**Crystals of space group Cm that contain antimony: looking for a chosen Young's modulus**

We look for a crystal with a Young's modulus of 59.7 GPa, give or take 1.0 GPa, among 10 crystals of space group Cm that contain antimony. The Young's modulus is computed for one candidate after another, with PET-MAD-S 1.6 in UPET. Below is the volume per atom of each candidate, as found in earlier calculations.

| candidate | volume per atom (Å³) |
|---|---|
| Ga3SbAsP | 23.72 |
| Al2GaIn3Sb3As3 | 28.66 |
| Ga6Sb3As2P | 25.32 |
| Al3GaBi2SbP | 28.11 |
| AlGa5Sb3P3 | 24.27 |
| Ga5SbAs2P2 | 22.80 |
| Ga2In2SbAsP2 | 25.61 |
| AlGaIn2Sb4 | 31.98 |
| Al2GaSb2P | 25.97 |
| AlGa3In2Sb6 | 31.01 |

For crystals of space group Cm that contain antimony, earlier calculations suggest that the volume per atom and the Young's modulus tend to move in opposite directions: a larger volume per atom mostly means a lower Young's modulus. That guides which candidate to try. To start, we calculate Al2GaSb2P and get 86.2 GPa. The result is too high, so the next volume per atom should be larger. AlGaIn2Sb4 has 31.98 Å³. It gives 60.0 GPa. So this is the one, and no further candidates need checking.